# HfWO5 (Pm): solving for the biaxial strain in the (100) plane at a wanted band gap

For HfWO5 (Pm), I searched for the biaxial strain in the (100) plane that gives a band gap of 0.314 eV within 0.030 eV, using PBEsol in SIESTA. Geometries come from an earlier relaxation with PBE. There are no runs outside -1.5, -0.75, 0, +0.75 and +1.5 %, so intermediate settings cannot be checked.

First run, at -1.5 %: 0.794 eV. Result of the first run is too high, and it was taken at the outermost setting. The search therefore continues on the only side left, with 0 %, giving 0.418 eV. Fitting a line through the last two results puts the target near +0.41 %. I ran the nearest setting, +0.75 %: 0.295 eV. The target was 0.314 eV, and this result is within the tolerance, which ends the search.